The question here is at which biaxial strain in the (110) plane the volume per atom of BAs (zinc blende) reaches 14.072 Å³, within 0.040 Å³. I answered it with PBEsol calculations in SIESTA. I should say that runs are possible at -1, 0, +1 and +2 % and at nothing in between.

The first run, at 0 %, gave 13.818 Å³.

The value so far is too low. Since stretching a crystal usually gives it more volume, the next setting belongs on the side that corrects this, so I tried +1 %, which gives 14.064 Å³.

That meets the target within the tolerance, so there was no need to go further. In all, the search used two runs.